Calculations with r2SCAN+D3(BJ) in the unnamed code are used to find the biaxial strain in the (0001) plane at which the volume per atom of MgCl2 (CdI2 type) comes to 22.352 Å³, to within 0.020 Å³. Calculations are available only at 0, +0.5, +1 and +1.5 %.

A first calculation at +1.5 % yields 22.509 Å³. The value obtained so far is too high. Since stretching a crystal usually gives it more volume, the next setting is +1 %, which gives 22.355 Å³. With this result inside the tolerance, the search is complete after two runs.